Finding a target minimum direct gap among crystals that contain silicon

Which of 13 crystals that contain silicon has a minimum direct gap of 2.02 eV, within 0.10 eV? To find out, the minimum direct gap is calculated for one candidate at a time with MS-B86bl in VASP. The table below lists, for each candidate, the volume per atom obtained in earlier calculations.

\begin{tabular}{lrr}
\hline
candidate & structure & volume per atom (Å³) \\
\hline
Si3SnO8 & Pmmm & 9.114 \\
Si3GeO8 & Pmmm & 8.339 \\
TiSi3O8 & Pmmm & 8.686 \\
SiPb6O8 & F-43m & 20.766 \\
CaSiAs2 & I-42d & 24.856 \\
SiSn & P3m1 & 27.560 \\
SiC & P3m1 & 10.477 \\
SiGe & P3m1 & 21.446 \\
ZrSiS4 & I4\_1/amd & 21.595 \\
MgSiAs2 & I-42d & 23.927 \\
SiSn6O8 & F-43m & 18.784 \\
SiGe6O8 & F-43m & 16.860 \\
SiO2 & C222\_1 & 16.013 \\
\hline
\end{tabular}

The choice of candidates is guided by what earlier results show for crystals that contain silicon, namely that those with a larger volume per atom mostly have a smaller minimum direct gap. Our first calculation is for Si3SnO8, and it returns a minimum direct gap of 3.36 eV. Since the value lies above the target, we turn to a crystal with a larger volume per atom, namely SiO2 with 16.013 Å³, and obtain 6.27 eV. SiO2 brings the value further from the target, contrary to the guide. The volume per atom is therefore not all that counts, and the search continues. Being above the target, the result points toward a larger volume per atom, so we calculate SiSn (27.560 Å³) and find 0.63 eV. Drawing a straight line through the two latest results, we expect the target near a volume per atom of 24.714 Å³. The closest remaining candidate is CaSiAs2 (24.856 Å³), which yields 1.75 eV. A linear estimate from the last two results places the target at a volume per atom of roughly 24.204 Å³. Among those left, MgSiAs2, with 23.927 Å³, is nearest, and its result is 1.52 eV. The calculation for MgSiAs2 goes against the rule of thumb, since the result moved away from the target. Other factors besides the volume per atom matter, but we continue the search. Since the value lies below the target, we turn to a crystal with a smaller volume per atom, namely ZrSiS4 with 21.595 Å³, and obtain 2.00 eV. With that, the search is over, since this crystal matches the target within the tolerance after six runs.